This search covers 10 crystals that contain hafnium. The target is a net spin moment per atom of 0.169 μB, within 0.020 μB. We run rSCAN in VASP for one candidate at a time. The crystal structures were relaxed beforehand with another method, PBEsol. For each candidate, the density of states near the Fermi level is known from earlier work. Here are the values.

| candidate | DOS within 0.2 eV of the Fermi level (states/eV per atom) |
|---|---|
| Hf3Co3SiGe2 (P-62m) | 0.5 |
| HfCrNO (R3m) | 0.4 |
| Zr2HfVN4 (Pmm2) | 0.3 |
| HfTi2CrN4 (Pmmm) | 0.4 |
| HfTiCrN3 (Imm2) | 0.3 |
| HfCo2Sn (Heusler) | 0.2 |
| HfFeNO (R3m) | 0.4 |
| Hf2Cr3N5 (I4/mmm) | 0.2 |
| HfRuN2 (P4/mmm) | 0.5 |
| HfCrCN (R3m) | 0.3 |

Earlier results for crystals that contain hafnium show a pattern. Those with a higher density of states near the Fermi level mostly have a smaller net spin moment per atom. This guides our choice.

For Hf2Cr3N5, the first candidate, the net spin moment per atom is 0.853 μB. The result is too high, so we go to a higher density of states near the Fermi level. The next candidate is Hf3Co3SiGe2 (density of states near the Fermi level 0.5 states/eV per atom). We get 0.163 μB. This is the crystal we were looking for.